## Finding a target maximum gap near the Fermi level among point defects in crystals that contain fluorine

Among 14 point defects in crystals that contain fluorine, we look for a maximum gap near the Fermi level of 4.6 eV, to within 0.2 eV, running PBE in VASP 6.6.1 for one candidate after another. Each candidate's distance to the site's neighbours, known from earlier calculations, is shown in the table.

```json
[
  {"candidate": "KNaTiF6", "crystal structure": "F-43m", "defect": "Cs-doped, cell of 36 atoms", "mean distance to neighbours (Å)": 3.09},
  {"candidate": "CdPbF4", "crystal structure": "R-3m", "defect": "14.3% Ga", "mean distance to neighbours (Å)": 2.36},
  {"candidate": "AlTlF4", "crystal structure": "I4/mcm", "defect": "Ge-doped, cell of 24 atoms", "mean distance to neighbours (Å)": 2.00},
  {"candidate": "KYF4", "crystal structure": "R-3m", "defect": "Sr-doped, cell of 24 atoms", "mean distance to neighbours (Å)": 2.49},
  {"candidate": "MnF2", "crystal structure": "P4_2/mnm", "defect": "Fe-doped, cell of 24 atoms", "mean distance to neighbours (Å)": 2.11},
  {"candidate": "SrMgF4", "crystal structure": "Cmc2_1", "defect": "Na-doped, cell of 24 atoms", "mean distance to neighbours (Å)": 2.25},
  {"candidate": "KLi2AgF4", "crystal structure": "I-4", "defect": "Mg-doped, cell of 32 atoms", "mean distance to neighbours (Å)": 1.96},
  {"candidate": "CsHF2", "crystal structure": "I4/mcm", "defect": "Rb-doped, cell of 32 atoms", "mean distance to neighbours (Å)": 3.04},
  {"candidate": "MgZnF4", "crystal structure": "P-42_1m", "defect": "Sb-doped, cell of 24 atoms", "mean distance to neighbours (Å)": 2.34},
  {"candidate": "K2TiF6", "crystal structure": "P-3m1", "defect": "Ca-doped, cell of 27 atoms", "mean distance to neighbours (Å)": 2.96},
  {"candidate": "InOF", "crystal structure": "Fddd", "defect": "Sn-doped, cell of 24 atoms", "mean distance to neighbours (Å)": 2.13},
  {"candidate": "MgF2", "crystal structure": "rutile", "defect": "Ag-doped, +1.5% biaxial strain in the (001) plane, cell of 24 atoms", "mean distance to neighbours (Å)": 2.22},
  {"candidate": "CaF2", "crystal structure": "Pnma", "defect": "In-doped, cell of 24 atoms", "mean distance to neighbours (Å)": 2.42},
  {"candidate": "RbAlF4", "crystal structure": "P4/mbm", "defect": "Zn-doped, cell of 24 atoms", "mean distance to neighbours (Å)": 1.97}
]
```

Earlier results for point defects in crystals that contain fluorine show that those with a larger distance to the site's neighbours mostly have a larger maximum gap near the Fermi level. This guides the choice.

Starting with Sn-doped InOF gives 1.0 eV. Below target, so the search moves to a larger distance to the site's neighbours: Ca-doped K2TiF6 at 2.96 Å gives 4.7 eV. The search ends here, after two runs: this crystal meets the target, 4.6 eV.